### Which of the crystals that contain tantalum has the required density of states near the Fermi level

We seek, among 11 crystals that contain tantalum, a crystal whose density of states near the Fermi level is 0.370 states/eV per atom to within 0.030 states/eV per atom. Each candidate is calculated in turn using PBEsol in GPAW 26.7.0.

Values of mean nearest-neighbour distance for the candidates, known from earlier calculations, are given in the table.

| candidate | structure | mean nearest-neighbour distance (Å) |
|---|---|---|
| ZrTaC | R3m | 2.2006 |
| TaFe2 | cubic Laves | 2.5150 |
| Ta2W3Mo | Cmm2 | 2.7227 |
| TiTa2NbN4 | P2/m | 2.1548 |
| K2TaBr6 | Fm-3m | 2.7929 |
| Ta3Re7 | P3m1 | 2.7128 |
| ScTaCd2O6 | P4/mmm | 2.0925 |
| TaNbAl6 | C2/m | 2.7062 |
| ScTaCd2As2 | F222 | 2.7759 |
| Ta2NbSiC4 | P3m1 | 2.0012 |
| LuTaZnPt | P4mm | 2.7950 |

Earlier results for crystals that contain tantalum show that those with a larger mean nearest-neighbour distance mostly have a higher density of states near the Fermi level. This guides the choice of the next candidate. For Ta2W3Mo, the first candidate, the calculation gives 0.501 states/eV per atom. The result exceeds the target. We therefore choose TaFe2, whose mean nearest-neighbour distance is smaller (2.5150 Å), and obtain 1.314 states/eV per atom. The result for TaFe2 moved away from the target, against the rule of thumb. The mean nearest-neighbour distance is therefore not the only factor. The search continues. To bring the value down, a smaller mean nearest-neighbour distance was needed. Ta2NbSiC4, with a mean nearest-neighbour distance of 2.0012 Å, came next and gave 0.367 states/eV per atom. This crystal is the one sought, and the search ends.